**Finding a crystal with a set Young's modulus among crystals of space group P3m1 that contain arsenic**

Which of 11 crystals of space group P3m1 that contain arsenic had a Young's modulus of 38.62 GPa, within 2.00 GPa? We calculated one candidate after another with MACE-MPA-0 in MACE.

Earlier calculations had given the mean nearest-neighbour distance for every candidate, as listed below.

```
candidate,mean nearest-neighbour distance (Å)
SrZn2AsP,2.63
TaNbAsP,2.55
Al6As5P,2.46
EuAl2GaAs,2.67
Ga2InAsP2,2.45
EuZn2AsP,2.61
In3SbAs2,2.71
AlGa2As3,2.48
In3AsPN,2.39
AlIn2As2P,2.53
AlGa3Sb3As,2.61
```

The choice was guided by earlier results for crystals of space group P3m1 that contain arsenic: a larger mean nearest-neighbour distance mostly went with a lower Young's modulus.

For the first candidate, AlGa3Sb3As, the Young's modulus came out as 68.42 GPa. This was too high, so the next candidate had a larger mean nearest-neighbour distance: EuAl2GaAs, at 2.67 Å. It gave 37.27 GPa. That matched the target of 38.62 GPa, so the search stopped after two runs.